The task is to find the pressure at which In3Pd8Sn (P-6m2) has a mean nearest-neighbour distance of 2.6857 Å, within 0.0030 Å. The calculations are carried out with r2SCAN in VASP. The runs are restricted to 0, 4, 8 and 12 GPa, and no other settings can be used.

Starting at 8 GPa, we obtain 2.6432 Å. At this stage the value is too low. We know that pressure usually brings the atoms closer together, so we move to 0 GPa and obtain 2.6855 Å. This result is close enough to the target, so no further runs are needed.